We searched for the biaxial strain in the (010) plane that brought the band gap of Zr2TiGeO8 (Cm) to 5.45 eV, within 0.01 eV, using GLLB-SC calculations performed with GPAW 26.7.0. Before the properties were calculated, each structure had been relaxed at the r2SCAN level. The grid of settings comprised -3.6, -2.4, -1.2 and 0 % only.

The first run, at 0 %, gave 5.37 eV. A value that was too low came from the first run, which used an extreme setting. The remaining settings all lay on one side, so −2.4 % was taken next, with a result of 5.52 eV. From the last two points, a linear estimate put the target at roughly −1.3 %. The closest setting, −1.2 %, was used next and gave 5.45 eV. This agreed with the target of 5.45 eV within the tolerance, and no more runs were needed after three runs.

In the order of execution, the runs described in this section were as follows.

```
strain (%)  band gap (eV)
0                    5.37
−2.4                 5.52
−1.2                 5.45
```